Among 10 crystals of space group R3m, we want one with a maximum zone-centre phonon frequency without LO shift of 223 cm⁻¹, give or take 20 cm⁻¹. The calculations use vdW-DF-C09 in SIESTA 5.4.2 and treat one candidate per run. We start from the volume per atom of the candidates, taken from earlier calculations and collected in the table below.

| candidate | volume per atom (Å³) |
|---|---|
| Zn2AsI | 26.1 |
| ZnSiN2 | 10.6 |
| BiSb | 33.1 |
| GaBP2 | 16.0 |
| ZnCdTe2 | 32.0 |
| GaSbTe2Se | 27.6 |
| MoS2 | 17.3 |
| Al2PN | 15.3 |
| CoPtSeO | 13.7 |
| ZnCdSe2 | 26.0 |

To choose the next candidate, the workflow relies on earlier results for crystals of space group R3m: in these, a larger volume per atom mostly comes with a lower maximum zone-centre phonon frequency without LO shift.

First up is MoS2, with a result of 462 cm⁻¹.

The target lies below this result, so the search continues with ZnCdSe2, which has a larger volume per atom of 26.0 Å³. It yields 214 cm⁻¹.

That settles it after two runs: this crystal is the one we were looking for.